**Search among crystals that contain antimony for a set minimum direct gap**

Using VASP with TPSS, we calculate the minimum direct gap of 13 crystals that contain antimony one by one until one comes to 2.18 eV, within 0.09 eV. All crystals entered the calculations in structures previously relaxed with PBEsol. The mean atomic masses of the candidates, known in advance, are:

```
candidate       structure  mean atomic mass (u)
Rb2LuYMg8Sb8         C2/m                 80.17
B3SbAsP              Imm2                 43.35
AgSbO2               C2/m                 65.41
Ga5SbAs2P2          I-4m2                 68.22
TaSbO5               I4mm                 54.67
AlGa7Sb8             P3m1                 93.07
NbSbO4               Pnna                 46.44
NbSbO4             P2_1/c                 46.44
AlGaSbAs             Pmm2                 73.35
AlSb          zinc blende                 74.37
AgSbSe2              P3m1                 96.89
Li3SbO4            Pmn2_1                 25.82
AlGaSbP              Pmm2                 62.36
```

In earlier results for crystals that contain antimony, the mean atomic mass and the minimum direct gap mostly moved in opposite directions, with a higher mean atomic mass matching a smaller minimum direct gap. This informs which candidate comes next.

The first result, for AlGa7Sb8, is 0.19 eV.

Since the value is below the target, we turn to TaSbO5, with a lower mean atomic mass of 54.67 u. It returns 2.18 eV.

That meets the target of 2.18 eV within the tolerance. The search ends here, after two runs.